**Search among crystals that contain carbon for a target maximum zone-centre phonon frequency without LO shift**

This section searches 10 crystals that contain carbon for a maximum zone-centre phonon frequency without LO shift of 828 cm⁻¹, within 40 cm⁻¹. Each candidate is calculated in turn with optB88-vdW in VASP. Previous calculations provide the mean nearest-neighbour distance of all candidates. The table below lists them.

| candidate | structure | mean nearest-neighbour distance (Å) |
|---|---|---|
| GePbC2 | P-4m2 | 2.0979 |
| K2PtC2 | P-3m1 | 2.1011 |
| SnPbC2 | P-4m2 | 2.2362 |
| GeCO4 | I-4 | 1.4695 |
| InC | rock salt | 2.4173 |
| V2CN | P-6m2 | 1.9771 |
| Se2C | rutile | 1.7089 |
| Y3InC | Pm-3m | 2.6546 |
| SiC | wurtzite | 1.8936 |
| NbC | rock salt | 2.2565 |

Within crystals that contain carbon, the maximum zone-centre phonon frequency without LO shift is mostly lower where the mean nearest-neighbour distance is larger. This rule from earlier results directs the search.

The first run is for Se2C. It gives 1240 cm⁻¹. This result is too high. A crystal with a larger mean nearest-neighbour distance is therefore next. This is V2CN, with a mean nearest-neighbour distance of 1.9771 Å. It gives 684 cm⁻¹. The last two results define a straight line. It reaches the target at a mean nearest-neighbour distance of about 1.9076 Å. SiC is nearest among those left, at 1.8936 Å, and it gives 816 cm⁻¹. The target of 828 cm⁻¹ is reached within the tolerance. This crystal is the answer, found after three runs.